I looked for the strain along [001] under uniaxial stress that brings the mean nearest-neighbour distance of Cd6TeSe2S3 (Cm) to 2.561 Å, within 0.001 Å, using Stillinger-Weber in LAMMPS 22 Jul 2025. Keep in mind that runs are only possible at -1.5, -1, -0.5 and 0 %, so the answer has to be one of those settings.

The first run, at 0 %, gives 2.567 Å.

The value so far is too high. Since stretching a crystal usually moves its atoms apart, the next setting to try is −1 %, which gave 2.561 Å. This one is inside the tolerance, which ends the search.